Calculations with MACE-MPA-0 in MACE 0.3.16 were made one candidate at a time to find which of 12 crystals of space group R-3m had a mean nearest-neighbour distance of 3.2011 Å, with a tolerance of 0.0400 Å. For every candidate, the mean atomic mass had been known beforehand. The values are given below.

\begin{tabular}{lr}
\hline
candidate & mean atomic mass (u) \\
\hline
TiMo3 & 83.9 \\
TaNbGa2Fe4 & 79.6 \\
CuAg3O2 & 69.9 \\
AlGa2In2N5 & 46.6 \\
Cs4HfSnI12 & 130.6 \\
RhRu3 & 101.5 \\
Co3Pd & 70.8 \\
Cs2Al2SO3 & 50.0 \\
Zr2TiNb2N5 & 48.6 \\
HgPb & 203.9 \\
Li2ScTaRh4 & 81.4 \\
Na3AgO2 & 34.8 \\
\hline
\end{tabular}

Previous results had indicated that, among crystals of space group R-3m, a higher mean atomic mass usually meant a larger mean nearest-neighbour distance, and candidates were chosen with this in view.

The search began with Co3Pd, which gave 2.4953 Å.

The result fell short of the target, and a candidate with a higher mean atomic mass was chosen, RhRu3 at 101.5 u. This gave 2.6910 Å.

Too low a value led to Cs4HfSnI12, whose mean atomic mass of 130.6 u was higher. The calculation gave 3.1997 Å.

The crystal examined last was accordingly the one being looked for.